The task is to find the pressure at which BiO2 (P4_2/mnm) has a lattice parameter c of 3.5209 Å, within 0.0010 Å. The calculations use PBEsol in Quantum ESPRESSO 7.5. The available settings are limited to 0, 2, 4 and 8 GPa.

A first calculation at 0 GPa yields 3.5355 Å.
So far the value is too high. It is known that pressure usually shortens the lattice parameters. This points to 2 GPa as the next setting. The result is 3.5279 Å.
By a straight line through the last two results, the target lies at about 3.8 GPa. The nearest setting available is 4 GPa. There the result is 3.5212 Å.
This is within the tolerance of the target. The search ends with three runs in total.